Among 12 crystals that contain ruthenium, I looked for one with a formation energy of −2.50 eV/atom to within 0.03 eV/atom, running PBE in VASP 6.6.1 on one candidate after the other. The mean nearest-neighbour distance of each candidate is already known from earlier calculations:

```
candidate	structure	mean nearest-neighbour distance (Å)
CoPdRuSi6	I4mm	2.383
Ti2TaRu4Mo	P4/mmm	2.686
TaAlAgRu	F-43m	2.749
CoRh7Ru6	P3m1	2.644
NiRuSi2	P2_1	2.386
Ru2Ge3	I4/mmm	2.619
La2AlRu3	R-3m	2.763
Zr3Ni2RuSi3	P3m1	2.517
Sr2TiRuO6	P4/mbm	2.102
RuGe	P6_3/mmc	2.432
TaAgRu2	Heusler	2.730
CoNi2Ru2Si10	Imm2	2.352
```

Among crystals that contain ruthenium, a larger mean nearest-neighbour distance has mostly gone with a higher formation energy in earlier results, so the next candidate is chosen accordingly. The first candidate is CoNi2Ru2Si10, with a formation energy of −0.37 eV/atom. To bring the value down, the next candidate has a smaller mean nearest-neighbour distance: Sr2TiRuO6 (2.102 Å). The result is −2.50 eV/atom. That is within the tolerance, so this crystal is the one being looked for.